**Finding the pressure that gives Cr2FeS4 (spinel) the wanted density**

We looked for the pressure at which the density of Cr2FeS4 (spinel) comes to 4.051 g/cm³, give or take 0.020 g/cm³. All runs were done with PBE in Quantum ESPRESSO 7.5. We only have calculations at 0, 2.5, 5 and 10 GPa, so those are the settings to choose from.

The first run, at 0 GPa, gives 3.941 g/cm³. So far the result is too low. We know that pressure raises the density, so the search moves to 5 GPa. That run gives 4.162 g/cm³. A straight line through the last two runs reaches the target at about 2.5 GPa. The nearest available setting is 2.5 GPa, which gives 4.056 g/cm³. That is within the tolerance, so the search stops here.